Matching a target density among crystals of space group P-4m2

Which of 9 crystals of space group P-4m2 has a density of 3.57 g/cm³, within 0.10 g/cm³? The density is calculated for one candidate at a time, with PBE in VASP 6.6.1.

The known values of the mean atomic mass for all candidates are as follows.

| candidate | mean atomic mass (u) |
|---|---|
| Nb2SiO3 | 43.6 |
| Al2O3 | 20.4 |
| Ta2SiO3 | 73.0 |
| Ti2C | 35.9 |
| GaInBi2 | 150.6 |
| Cd5HgTe6 | 127.4 |
| AlB5Sb6 | 67.6 |
| Mg3Cd2Te3 | 85.1 |
| Si3B5 | 17.3 |

Among crystals of space group P-4m2, a higher mean atomic mass mostly goes with a higher density, according to earlier results. The search uses this to choose the next candidate.

The first candidate is Si3B5, and its density comes out as 2.50 g/cm³. Since the value is too low, we turn to Ti2C, with a higher mean atomic mass of 35.9 u. The result is 4.52 g/cm³. Next comes Al2O3, whose mean atomic mass of 20.4 u is closest to the linear estimate of 27.2 u. Its result is 3.58 g/cm³. This meets the target: Al2O3 gives 3.58 g/cm³.